We want to know at which pressure the density of Al2Cu (I4/mcm) comes to 4.700 g/cm³, give or take 0.020 g/cm³. The calculations were done with PBEsol in SIESTA 5.4.2. I should say that runs are possible at 0, 2.5, 5 and 7.5 GPa and at nothing in between.

At 0 GPa, the first calculation gave 4.461 g/cm³.

The value so far is too low. Since pressure raises the density, the next setting belongs on the side that corrects this, so I tried 2.5 GPa, which gives 4.560 g/cm³.

A linear estimate from the last two runs gives about 6.0 GPa. The next run was therefore at 5 GPa, the nearest available setting, with a result of 4.654 g/cm³.

The direction was right, but the step was too small. The next run, at 7.5 GPa, gave 4.742 g/cm³.

The closest result comes from 7.5 GPa, at 4.742 g/cm³, and it still lies outside the tolerance. The target of 4.700 g/cm³ sits between the results for 5 GPa and 7.5 GPa, two neighbouring settings, and a straight line between those results would reach it at about 6.3 GPa.

The table below lists every run from the steps above, in the order they were done.

| pressure (GPa) | density (g/cm³) |
|---|---|
| 0 | 4.461 |
| 2.5 | 4.560 |
| 5 | 4.654 |
| 7.5 | 4.742 |